The aim is to find the biaxial strain in the (0001) plane at which ReWSe2S2 (P-6m2) has a density of 8.48 g/cm³ to within 0.01 g/cm³. Each run is an r2SCAN+rVV10 calculation in VASP 6.6.1. Calculations are available only at 0, +0.75, +1.5 and +2.25 %.

The search begins at 0 %, with a result of 8.64 g/cm³.

The current value is too high. It is known that stretching a crystal usually lowers its density. Accordingly, +0.75 % comes next and yields 8.57 g/cm³.

A straight line through the last two runs reaches the target at about +1.71 %. The nearest available setting is +1.5 %, which gives 8.50 g/cm³.

The last step helped but fell short. The run at +2.25 %, further along, gives 8.44 g/cm³.

The search ends without a match. The results at +1.5 % and +2.25 %, which are neighbours among the available settings, bracket 8.48 g/cm³, yet both fall outside the tolerance. +1.5 % comes closest, at 8.50 g/cm³. Linear interpolation puts the target near +1.75 %.

The runs, in the order in which they were made:

```
strain (%),density (g/cm³)
0,8.64
0.75,8.57
1.5,8.50
2.25,8.44
```